Screening crystals that contain tantalum for a chosen elastic constant C11

Which of 12 crystals that contain tantalum has an elastic constant C11 of 673.5 GPa, within 10.0 GPa? I calculated the elastic constant C11 with PBEsol in Quantum ESPRESSO, one candidate at a time.

For each candidate, the volume per atom is already known from earlier calculations. I collect these values in the following table.

```
candidate,structure,volume per atom (Å³)
BaTaSbO6,F-43m,13.98
TaN,WC type,10.62
TaW,Fd-3m,16.45
TaNbN,P3m1,13.32
TaW2Mo,P4/mmm,15.97
Ta2NbCN2,P-6m2,10.82
HfTaNbC3,I4mm,11.35
TiTaW2,P4/mmm,16.03
TaV2W,Heusler,14.69
TaRh3,Cu3Au type,14.23
TaGaPt,half-Heusler,17.94
TaWN,P3m1,12.64
```

I relied on a trend seen in earlier results for crystals that contain tantalum: where the volume per atom is larger, the elastic constant C11 mostly falls.

My first calculation was for HfTaNbC3. The result is 575.3 GPa. The result lies below the target, so the next candidate was TaN, with a smaller volume per atom of 10.62 Å³. Its result is 676.0 GPa. I therefore take this crystal as the answer to the search, after two runs in total.